The lattice parameter c of Ga2In4As5P (P3m1) as a function of pressure

The aim is to find the pressure that brings the lattice parameter c of Ga2In4As5P (P3m1) to 20.1200 Å within 0.0200 Å, using PBEsol calculations performed in VASP. The available runs are restricted to the settings 0, 1.5, 3 and 4.5 GPa.

Starting at 0 GPa, the calculation returns 20.5436 Å.

It is known that pressure usually shortens the lattice parameters. With the present value too high, the appropriate next setting is 1.5 GPa, and it gives 20.3960 Å.

From the last two runs, a linear estimate puts the target at approximately 4.3 GPa. The next run is therefore at 4.5 GPa, the nearest setting available, and gives 20.1108 Å.

This lies within the tolerance, and the search is complete after three runs.